Using LDA in Quantum ESPRESSO 7.5, we calculate the minimum direct gap of 11 crystals of three elements one by one until one comes within 0.100 eV of 2.932 eV. All geometries were relaxed with PBEsol beforehand.

For each candidate the mean atomic mass is already available:

| candidate | structure | mean atomic mass (u) |
|---|---|---|
| ScAlO3 | R3c | 23.99 |
| ZrHfO4 | P-4m2 | 55.62 |
| SiGeO4 | C2 | 27.45 |
| InAlN2 | Pmn2_1 | 42.45 |
| Rb3Sb2Cl9 | P321 | 58.50 |
| CaV2O6 | C2/m | 26.44 |
| Sr4Sb2O | I4/mmm | 87.14 |
| Cs2PtCl6 | Fm-3m | 74.84 |
| SrCaSi | Pnma | 51.93 |
| Rb2CaH4 | I4/mmm | 30.72 |
| YInN2 | P-4m2 | 57.94 |

To choose among the candidates, we lean on earlier results for crystals of three elements. In those, a higher mean atomic mass mostly came with a smaller minimum direct gap.

First up is InAlN2, with a minimum direct gap of 1.067 eV.

Too low, so the next candidate should have a lower mean atomic mass. We take ScAlO3 (23.99 u) and get 4.770 eV.

A linear estimate based on the last two results lands at a mean atomic mass of about 33.15 u. The nearest remaining candidate, Rb2CaH4 (30.72 u), gives 2.947 eV.

This is close enough to the target of 2.932 eV, so the search ends with this crystal after three runs.